Tuning the minimum direct gap of Rb2S (antifluorite) through the pressure

For Rb2S (antifluorite), we look for the pressure that brings the minimum direct gap to 2.896 eV, allowing a tolerance of 0.040 eV. Each run is an AM05 calculation in ABINIT 10.8.3. Keep in mind that runs are possible at 0, 1.5, 3 and 6 GPa and at no other settings.

We start with 6 GPa and obtain 3.276 eV.

Too high at the first, end-of-range setting. That leaves settings on one side only. The next, 3 GPa, gives 2.920 eV. This value is close enough to the target, so the search is finished.